This page records a search for the biaxial strain in the (001) plane that brings the strain normal to the plane of Mg2ZnCl6 (C2/m) to -0.66 % (tolerance 0.10 %), using MACE-MPA-0+D3(BJ) as implemented in MACE. The setting may take the values -2, -1, +1 and +2 % and no others.

Starting at -2 %, the calculation returns 1.42 %. So far the value is too high. It is known that a crystal that is stretched in a plane usually gets thinner across it. The search therefore continues with +1 %, and the result is -0.70 %. This result is close enough to the target, within the stated tolerance, and the search ends at this point.